# A search over pressure for a chosen lattice parameter a of GeSn2 (P-3m1)

This search concerned the pressure needed for GeSn2 (P-3m1) to reach a lattice parameter a of 4.396 Å, within 0.006 Å. The lattice parameter a was calculated with r2SCAN, using VASP. Runs could be performed only at 0, 1.5, 3 and 4.5 GPa.

Starting at 4.5 GPa, the first result was 4.329 Å. The value so far was too low. Since pressure usually shortens the lattice parameters, the next run used 1.5 GPa, which gave 4.399 Å. The result lay within the tolerance of the target, so the search for 4.396 Å was complete after two runs.